Surface energy among films with (11-20) faces

Among 11 films with (11-20) faces, one is sought whose surface energy equals 0.73 J/m², to within 0.01 J/m². Candidates are calculated one after another with PBE+D3(BJ), using SIESTA. For each candidate the mean nearest-neighbour distance is known from prior calculations, as set out below.

| candidate | crystal structure | film | mean nearest-neighbour distance (Å) |
|---|---|---|---|
| CdZnS2(11-20) | R3m | 8.0 Å | 2.3725 |
| Cd2SeS(11-20) | P3m1 | 6.4 Å | 2.5512 |
| KCaCO3F(11-20) | P-6m2 | 12.7 Å | 1.7815 |
| MgCdSeS(11-20) | P3m1 | 8.3 Å | 2.4841 |
| Li3As(11-20) | P6/mmm | 9.0 Å | 2.4276 |
| HgCdTe2(11-20) | R3m | 9.2 Å | 2.8001 |
| ZnCdO2(11-20) | R3m | 8.4 Å | 2.0006 |
| CdHgS2(11-20) | P3m1 | 4.2 Å | 2.4964 |
| GaInSb2(11-20) | P3m1 | 4.5 Å | 2.7003 |
| Ag2BrCl(11-20) | R-3m | 5.9 Å | 2.7692 |
| ZnCdTe2(11-20) | R3m | 9.0 Å | 2.6860 |

In films with (11-20) faces, a larger mean nearest-neighbour distance has usually been associated with a lower surface energy. This observation, limited to films with (11-20) faces, guides the order in which candidates are examined.

1. The search begins with HgCdTe2(11-20), for which the calculation gives 0.38 J/m².
2. The value lies below the target. The next candidate is therefore CdZnS2(11-20), with a smaller mean nearest-neighbour distance of 2.3725 Å, and its calculation yields 0.59 J/m².
3. According to a straight line through the two most recent results, the target corresponds to a mean nearest-neighbour distance of about 2.0874 Å. The candidate closest to this value is ZnCdO2(11-20), with 2.0006 Å, and it produces 1.07 J/m².

The search ended without a match. The results obtained and the rule that guided the search indicate that the sought crystal would have a mean nearest-neighbour distance between 2.0006 Å and 2.3725 Å, yet none of the remaining candidates falls within that range. The closest result was that of CdZnS2(11-20), at 0.59 J/m².